Mo (bcc): which share of Mo replaced by W gives a Poisson's ratio of 0.2883, to within 0.0008? Calculations with r2SCAN in the unnamed code should answer this. We are restricted to 0, 25, 50, 75 and 100 %. Any other setting cannot be run.

At 25 % the result is 0.2938. Result above target, direction not yet known. A further run at 0 % gives 0.3026. A straight line through the last two runs reaches the target at about 41 %. Nearest available setting is 50 %, which gives 0.2901. Moving on in the same direction to 100 %, since the last step fell short, gives 0.2858. From a linear estimate the target lies at about 71 %. The run at 75 %, as near as is available, gives 0.2882. Inside the tolerance, so search finished. Total: five runs.